At what biaxial strain in the (0001) plane does YBe2N2Cl (P-6m2) get a mean nearest-neighbour distance of 2.008 Å, within 0.002 Å? Calculations with PBE in VASP answer that. Runs were only possible at -1.6, -0.8, 0, +0.8 and +1.6 %, so the answer is limited to those points.

First try: 0 %, which gives 2.012 Å.

Here the physics helps: stretching a crystal usually moves its atoms apart. With the current value too high, the search moves to -0.8 %, giving 2.002 Å.

No setting hits the target. The target of 2.008 Å lies between the results for -0.8 % and 0 %, two neighbouring settings, but neither is within tolerance. The closest is 0 % at 2.012 Å, and a straight line between the two results reaches the target at about -0.32 %.